The question here is at which share of Sn replaced by Pb the lattice parameter c of Sn (I4_1/amd) reaches 3.228 Å, within 0.004 Å, and we answer it with PBEsol calculations in the unnamed code. We're limited here, because the only settings available for a run are 0, 25, 50, 75 and 100 %.

First we try 0 %. That gives 3.192 Å. An extreme setting was tried first, and its value is too low. The search therefore moves to the remaining side, starting with 50 %, which yields 3.202 Å. The step was in the right direction but too small. At 100 %, further on, we get 3.266 Å. From the last two runs, a straight line suggests about 70 %. So 75 % is next, being the nearest we have, and it comes out at 3.229 Å. That is close enough, and with four runs made the search is finished.